We wish to identify which of 11 crystals that contain nitrogen comes within 0.300 g/cm³ of a density of 8.932 g/cm³. Each candidate is calculated separately in VASP with PBE.

The table below gives the mean atomic mass of each candidate, which is known in advance.

```
candidate   structure  mean atomic mass (u)
SiBN2          P6/mmm                 16.73
Ca2Ge3N         P-4m2                 52.01
LiGeN          P6_3mc                 31.19
NbI2N           P-4m2                 90.18
TaN              Cmmm                 97.48
Sc2GaN2         P-6m2                 37.53
B3As2N           P3m1                 32.71
GaIn3Sb2N2       P3m1                 85.71
TlPdN        P6_3/mmc                108.27
YAl3N4          I-42m                 28.23
Ta2AlN2          Cmmm                 83.38
```

It helps to know a trend seen in earlier results for crystals that contain nitrogen: a higher mean atomic mass usually comes with a higher density. We rely on this trend when picking candidates.

1. A first calculation is made for YAl3N4. The result is 3.821 g/cm³.
2. Because this is too low, the next run is for Ta2AlN2, a crystal with a higher mean atomic mass (83.38 u). It yields 8.938 g/cm³.

This crystal therefore meets the target of 8.932 g/cm³, and the search is complete. It took two runs.